# Control of the volume per atom of Si3Ge2C (P3m1) through the biaxial strain in the (0001) plane

This section finds the biaxial strain in the (0001) plane that gives Si3Ge2C (P3m1) a volume per atom of 18.1 Å³, within 0.1 Å³. All runs used PBEsol as implemented in GPAW 26.7.0. Only 0, +0.75, +1.5 and +2.25 % are available as settings for the runs.

Starting at 0 %, we obtain 17.5 Å³. It is known that stretching a crystal usually gives it more volume. The result so far was too low, so the next setting was +1.5 %. This gave 17.9 Å³. A straight line through the last two runs reaches the target at about +2.25 %. The nearest available setting is +2.25 %, which gives 18.1 Å³. This meets the target within the tolerance. The search required three runs.